Which isotropic strain brings the shortest interatomic distance of CsSnI3 (cubic perovskite) to 3.068 Å, within 0.004 Å? The answer is sought with PBE in the unnamed code. Calculations are available only at the following settings: -3, -2.4, -1.8, -1.2, -0.6 and 0 %.

We start at −3 % and obtain 3.042 Å. So far the result is too low. It is known that stretching the lattice lengthens the bonds. The search therefore continues with −2.4 % and obtains 3.060 Å. The direction was right, the step too small. A run at −1.8 %, further on, gives 3.079 Å. No setting meets the tolerance. The target of 3.068 Å lies between the results for the neighbouring settings −2.4 % and −1.8 %, but neither is close enough. The nearer one is −2.4 %, with 3.060 Å. A straight line between the two results reaches the target at about −2.15 %.